Out of 11 crystals that contain lutetium, I wanted one whose band gap came to 3.05 eV within 0.20 eV. I ran AM05 calculations in SIESTA, one candidate after another. The crystal structures had been relaxed with PBE before these calculations. Here is the mean atomic mass for each candidate, which was known beforehand.

| candidate | mean atomic mass (u) |
|---|---|
| Lu6InAu (Pm-3) | 170.20 |
| LuScP2 (P4/mmm) | 70.47 |
| LuYAl2O6 (P-3m1) | 41.38 |
| La2LuYO6 (P3m1) | 63.77 |
| LaLuO3 (P-3m1) | 72.38 |
| LuCrO3 (Pnma) | 54.99 |
| LuTaO4 (C2/c) | 69.99 |
| La2LuAl3O9 (Cmmm) | 45.18 |
| LuNbO4 (P-4m2) | 55.31 |
| LuAu (CsCl type) | 185.97 |
| LuFeTe3 (cubic perovskite) | 122.72 |

Earlier results for crystals that contain lutetium showed that those with a higher mean atomic mass mostly had a smaller band gap, so I used that to guide the choice.

1. The first candidate was La2LuYO6, and its band gap came out as 4.00 eV.
2. Since the value was too high, I went for LaLuO3, with a higher mean atomic mass of 72.38 u. It came out at 3.07 eV.

Since that was close enough to 3.05 eV, this crystal was the one sought.